## Finding the strain along the line at right angles to a shortest lattice vector under uniaxial stress that gives WMoSe4 (single layer) the right minimum direct gap

The question is which strain along the line at right angles to a shortest lattice vector under uniaxial stress gives WMoSe4 (single layer) a minimum direct gap of 1.554 eV, within a tolerance of 0.006 eV. Each step is a calculation with PBE, carried out in FLEUR. These calculations started from structures already relaxed with PBEsol. Because runs can only be performed at 0, +1.2, +2.4 and +3.6 %, the question comes down to choosing among these settings.

The first run, at +1.2 %, gives 1.530 eV.

Too low, then. With just one result there is no telling which way to turn, so the search tries +2.4 % next and obtains 1.490 eV.

A linear estimate from the last two runs points to roughly +0.5 %, so the next run uses the nearest available setting, 0 %, and yields 1.558 eV.

With 1.558 eV at 0 %, the target is met, and the search ends after three runs.